## Tuning the minimum direct gap of Mg2Zn3CdO6 (Pmmm) by biaxial strain in the (001) plane

The aim here is to find the biaxial strain in the (001) plane at which Mg2Zn3CdO6 (Pmmm) has a minimum direct gap of 2.017 eV, to within 0.010 eV. The runs were done with r2SCAN in GPAW 26.7.0. Bear in mind that we can only look at -1.6, -0.8, 0, +0.8 and +1.6 %, since those are the settings for which runs can be done here.

The search begins at 0 %, which gives 1.970 eV. The result lies below the target. To learn which way to move, a second run was made at −0.8 %, and it gives 2.018 eV. The search is finished: the result lies within the tolerance, reached in two runs. Interpolation between the runs gives about −0.783 % as the setting for exactly 2.017 eV.